### Screening crystals that contain arsenic for a given estimated Vickers hardness

Among 13 crystals that contain arsenic, I searched for one whose estimated Vickers hardness equals 6.74 GPa to within 0.40 GPa, using PBEsol calculations in VASP, one candidate at a time. Earlier calculations provide the bulk modulus for each candidate, as listed in the following table.

```
candidate            bulk modulus (GPa)
B2SbAs (P3m1)                    119.48
Al4Ga2Sb3As2P (Pm)                62.89
Al3SbAsP (Cm)                     69.18
Ga3As2P (Imm2)                    74.33
Al2Ga3Sb4As (Cm)                  55.66
GaBAs2 (R3m)                      91.82
B2SbAs (R3m)                     119.17
In5As4P (I-4m2)                   57.65
AlGa2InAsP3 (Pm)                  76.04
GaIn2SbAs2 (Cm)                   53.78
Ga3InSb2As2 (P3m1)                55.68
Al2GaIn2As5 (R3m)                 63.94
Al2In2SbAsP2 (Pmm2)               64.55
```

In earlier results for crystals that contain arsenic, the ones whose bulk modulus is higher mostly have an estimated Vickers hardness that is higher. This trend, which I apply only within crystals that contain arsenic, guided the choice.

The first candidate is GaIn2SbAs2, whose estimated Vickers hardness comes out as 4.15 GPa.

To raise the result, I turned to Al3SbAsP, which has a higher bulk modulus of 69.18 GPa. Its result is 5.58 GPa.

A straight line through the last two results puts the target at a bulk modulus of about 81.67 GPa. Of the remaining candidates, AlGa2InAsP3 comes nearest (76.04 GPa), and it gives 6.38 GPa.

This crystal is therefore the one I was looking for.